# Searching gallium-doped crystals that contain nitrogen for a target change in volume per atom

Among 11 gallium-doped crystals that contain nitrogen, one with a change in volume per atom of 0.807 % is sought, within 0.100 %. The candidates are calculated one by one with SevenNet-0 in SevenNet 0.13.0. The following values of the distance to the site's neighbours were calculated earlier. There is one per candidate.

| candidate | crystal structure | defect | mean distance to neighbours (Å) |
|---|---|---|---|
| Ge2SiN4 | Imma | Ga-doped, cell of 28 atoms | 2.05 |
| Si2N2O | Cmc2_1 | Ga-doped, cell of 30 atoms | 1.88 |
| Mg2InSbN4 | Pmn2_1 | Ga-doped, cell of 64 atoms | 2.00 |
| ScInN2 | R-3m | Ga-doped, cell of 32 atoms | 2.26 |
| ScN | rock salt | Ga-doped, cell of 32 atoms | 2.24 |
| WN | wurtzite | Ga-doped, cell of 36 atoms | 1.97 |
| MgGeN2 | P3m1 | Ga-doped, cell of 36 atoms | 1.85 |
| SiGeN2O | Cm | Ga-doped, cell of 30 atoms | 1.88 |
| Mg3MoN4 | Pmn2_1 | Ga-doped, cell of 32 atoms | 2.00 |
| Sc2AlInN4 | C2/m | Ga-doped, cell of 32 atoms | 2.21 |
| SiGe5N8 | Pm | Ga-doped, cell of 28 atoms | 1.91 |

Earlier results for gallium-doped crystals that contain nitrogen show a trend. Those with a larger distance to the site's neighbours mostly have a smaller change in volume per atom. This trend guides the choice of candidates. For Ga-doped ScInN2, the first candidate, the change in volume per atom is -1.519 %. The value is too low. The next crystal, Ga-doped Ge2SiN4, has a smaller distance to the site's neighbours of 2.05 Å. The result is 2.171 %. The value exceeds the target. The search moves to a larger distance to the site's neighbours. Ga-doped Sc2AlInN4 has 2.21 Å and gives 0.792 %. This crystal meets the target. No further candidates were checked.